Progress on finding the biaxial strain in the (001) plane that gives KMgF3 (cubic perovskite) the wanted minimum direct gap

For KMgF3 (cubic perovskite) we set out to find the biaxial strain in the (001) plane at which its minimum direct gap reaches 7.161 eV, within 0.020 eV, by calculation with PBEsol in Quantum ESPRESSO. The set of settings we were able to run comprises 0, +1, +2 and +3 % and nothing else.

At 0 %, the first calculation returned 7.495 eV. Since the first result was too high and had come from a setting at the edge of the range, every remaining candidate lay on a single side of it. The search moved to +1 %, and this run gave 7.387 eV. A linear estimate from the latest two points places the target at roughly +3.1 %, and the run at the nearest setting, +3 %, returned 7.167 eV. Since this is within the tolerance, the search was complete.